Calculations with HSE06+D3 in VASP 6.6.1 are used to find the pressure at which the minimum optical phonon frequency of CO2 (P4_2/mnm) equals 115.1 cm⁻¹ to within 1.0 cm⁻¹. The search is confined to 0, 0.5, 1, 1.5 and 2 GPa, since runs are possible at these settings only.

The initial calculation is made at 0.5 GPa and returns 97.3 cm⁻¹. Too low. With one point the trend is unknown, so 1 GPa is tried next, giving 101.6 cm⁻¹. By a linear estimate the target lies at about 2.57 GPa. The nearest setting, 2 GPa, is run next and gives 114.7 cm⁻¹. 2 GPa gives 114.7 cm⁻¹, which is within tolerance. The search is complete after three runs.